Identifying, among crystals that contain gallium, a crystal with a specified band gap

Which of 12 crystals that contain gallium has a band gap of 6.64 eV, to within 0.20 eV? To answer this, the band gap is calculated with mBJ in VASP for one candidate at a time. The structures used here are those obtained from a previous relaxation with LDA.

The following table lists the candidates together with their known mean atomic mass.

| candidate | mean atomic mass (u) |
|---|---|
| Al2GaInO6 (R3) | 33 |
| AlGaO3 (R32) | 29 |
| Ga3InAs4 (P-4m2) | 78 |
| GaIn2N3 (P3m1) | 57 |
| AlGa6InAs8 (I-42m) | 72 |
| AlGaO3 (R3c) | 29 |
| LiGaO2 (R-3m) | 27 |
| Lu2ScGaO6 (P-6m2) | 56 |
| Zn2AlGa2InO8 (Pm) | 39 |
| LiGaO2 (P4/mmm) | 27 |
| GaAs (Pa-3) | 72 |
| Al5GaN6 (P31m) | 24 |

In earlier results for crystals that contain gallium, the mean atomic mass and the band gap mostly move in opposite directions, those with a higher mean atomic mass having a smaller band gap. This serves as a guide to the choice. AlGa6InAs8 is calculated first and gives 1.70 eV. Since the value falls short of the target, the next candidate should have a lower mean atomic mass. The choice falls on LiGaO2 (R-3m) (27 u), which gives 6.55 eV. This crystal thus satisfies the criterion, and the search ends here.